### Search among films with (010) faces that contain arsenic for a target electron affinity

The task is to find which of 11 films with (010) faces that contain arsenic has an electron affinity of 4.210 eV, to within 0.030 eV. The electron affinity is calculated for one candidate at a time with r2SCAN in VASP. The table below lists the band gap of every candidate, as obtained in earlier calculations.

\begin{tabular}{lrrr}
\hline
candidate & crystal structure & film & band gap (eV) \\
\hline
Ga2In2SbAs3(010) & Cm & 4.2 Å & 1.759 \\
Al2InSb2As(010) & Cm & 8.7 Å & 1.186 \\
Al3GaIn2As3P3(010) & Cm & 12.1 Å & 1.503 \\
Al4SbAs3(010) & Cm & 10.3 Å & 1.022 \\
Ga3Sb2As(010) & Imm2 & 19.0 Å & 0.568 \\
Al3Sb2As(010) & Imm2 & 19.1 Å & 0.911 \\
Al2GaSb2As(010) & Imm2 & 12.7 Å & 0.741 \\
Al3AsPN(010) & Imm2 & 5.5 Å & 0.243 \\
AlGa2As2P(010) & Cm & 7.9 Å & 1.450 \\
AlGaInAs3(010) & Imm2 & 4.1 Å & 1.708 \\
GaIn2AsP2(010) & Imm2 & 6.1 Å & 0.784 \\
\hline
\end{tabular}

For films with (010) faces that contain arsenic, previous results indicate that the electron affinity is mostly smaller where the band gap is larger. The choice of the next candidate follows this trend.

The first calculation, for Al2InSb2As(010), yields 3.930 eV.

Next comes Al2GaSb2As(010), chosen for its smaller band gap of 0.741 eV because the last result was too low, and it yields 4.271 eV.

The last two results, joined by a straight line, point to a band gap of about 0.821 eV. GaIn2AsP2(010), with 0.784 eV, is the closest remaining candidate and gives 4.302 eV.

Contrary to the rule of thumb, GaIn2AsP2(010) took the value further from the target, which shows that more than the band gap is involved. Since the value is too high, the search moves to a larger band gap and takes Al3Sb2As(010) (0.911 eV), which yields 4.231 eV.

That matches the target of 4.210 eV, so this is the crystal being looked for.